At which biaxial strain in the (100) plane does the mean nearest-neighbour distance of ZrHf2TeSe5 (Cm) reach 2.685 Å, within 0.001 Å? Calculations with PBE+D3(BJ) in VASP answer this. The available settings are -3, -1.5, 0, +1.5 and +3 %, and no others.

Start at 0 %. The result is 2.679 Å. The value so far is too low. We know that stretching a crystal usually moves its atoms apart. So the next setting is +3 %. It gives 2.685 Å. This is within the tolerance. The search ends.